The aim is to determine the biaxial strain in the (110) plane for which Si (diamond) attains an in-plane stress of -3.256 GPa, within a tolerance of 0.300 GPa. The calculations are carried out in DFTB+ with SCC-DFTB. Calculations are available only at the following settings: -1.5, -0.75, +0.75 and +1.5 %.

The first run, at +1.5 %, gives 3.101 GPa. So far the result is too high. It is known that more stretching needs more tensile stress. The search therefore moves to -0.75 %, which yields -1.618 GPa. A linear estimate based on the last two results places the target near -1.53 %. The closest setting that can be used is -1.5 %, and it yields -3.279 GPa. This lies within the tolerance around the target of -3.256 GPa, and the search ends after three runs.